### Crystals that contain nitrogen: looking for a chosen band gap

I look for a band gap of 1.017 eV, within 0.100 eV, among 10 crystals that contain nitrogen. The calculations are done with RPBE in Quantum ESPRESSO 7.5, one crystal at a time. These values rest on structures that had already been relaxed, using PBEsol rather than the present method. The following table gives the mean atomic mass of the candidates, which is known beforehand.

```
candidate          mean atomic mass (u)
TaVN2 (P-6)                       64.98
Sn2CN4 (Aea2)                     43.64
HfSi3Ge2N8 (Pm)                   37.15
VMo3N4 (P6_3/mmc)                 49.35
TiMoN2 (P-6)                      42.96
NaNO3 (R-3c)                      17.00
Rb2S3N2O3 (Pm)                    34.31
TiTaN2 (P-6)                      64.21
ZrWMo2N4 (P-3m1)                  65.37
ScAlInN3 (Cm)                     38.13
```

For crystals that contain nitrogen, I know from earlier results that the band gap mostly falls as the mean atomic mass rises. Where I need a smaller band gap, I pick a candidate whose mean atomic mass is higher.

1. To begin, I calculate ScAlInN3 and obtain a band gap of 2.122 eV.
2. Too high, then. I move to VMo3N4, whose mean atomic mass is higher at 49.35 u, and get 0.000 eV.
3. A straight line through the last two results puts the target at a mean atomic mass of about 43.97 u. Of the crystals left, Sn2CN4 comes nearest, at 43.64 u, and it gives 1.922 eV.

Let me sum up where the search stands after three runs. Judging by the results and the rule I followed, the mean atomic mass I need lies between 43.64 u and 49.35 u. No candidate left untried has a mean atomic mass in that window. The best I found was 1.922 eV, for Sn2CN4.